This search goes through 13 crystals that contain aluminium, one at a time, until one shows a Young's modulus of 92 GPa within 10 GPa. Method: PET-OMat-S in UPET. The candidates, with formation energy as known from earlier calculations:

| candidate | formation energy (eV/atom) |
|---|---|
| ZnAl6SiN8 (Pm) | -1.29 |
| Mn2Al4NiAg (Pmmm) | -0.29 |
| AlB4P4N (R3m) | -0.56 |
| AlAgRhRu (F-43m) | -0.04 |
| AlIn6Sb3As4 (R3m) | -0.17 |
| ScZnAlSnN4 (Pm) | -0.73 |
| AlGaBi2 (R3m) | 0.08 |
| AlGa2InSb4 (Pc) | -0.12 |
| Al4CuIr (P4/mmm) | -0.35 |
| Sc4AlN5 (R-3m) | -1.79 |
| Mg3AlSi8 (R-3m) | 0.09 |
| MnAlSbS (R3m) | -0.31 |
| AlGa4P5 (I-4) | -0.46 |

Among crystals that contain aluminium, a higher formation energy has mostly gone with a lower Young's modulus in earlier results, so that guides which candidate to try.

1. Starting with Mn2Al4NiAg: 144 GPa.
2. Since the value is too high, AlAgRhRu is tried next for its higher formation energy of -0.04 eV/atom. It gives 136 GPa.
3. The value lies above the target. A higher formation energy is called for, and Mg3AlSi8, at 0.09 eV/atom, gives 92 GPa.

Close enough to 92 GPa, so this crystal is the one looked for.